Goal: an electron affinity of 4.016 eV for MoTe4Br (single layer), within 0.003 eV, by adjusting the strain along the line at right angles to a shortest lattice vector under uniaxial stress. Calculations: PBEsol, VASP. I have -1, 0, +1 and +2 % to choose from when setting up runs, and nothing in between.

The first run, at 0 %, gives 4.108 eV. Since the result is too high and I could not yet tell which way to move, I tried +1 %: 4.024 eV.

I kept going the same way, to +2 %, and got 4.016 eV. This lies within the tolerance, which ends the search after three runs.

For reference, I have collected all of these runs below in the order I ran them.

| strain (%) | electron affinity (eV) |
|---|---|
| 0 | 4.108 |
| 1 | 4.024 |
| 2 | 4.016 |